We look for the biaxial strain in the (10-10) plane at which HfSiO4 (P-6m2) has a density of 3.30 g/cm³. A deviation of up to 0.01 g/cm³ is accepted. Each run is a PBEsol calculation with the unnamed code. Runs are only possible at -2, -1, 0, +1 and +2 %.

Starting point: 0 %. This gives 3.26 g/cm³. The search stands at a value that is too low. It is known that stretching a crystal usually lowers its density. Following that, the next setting is -2 %. It gives 3.30 g/cm³. That is within the tolerance of the target. The search ends here.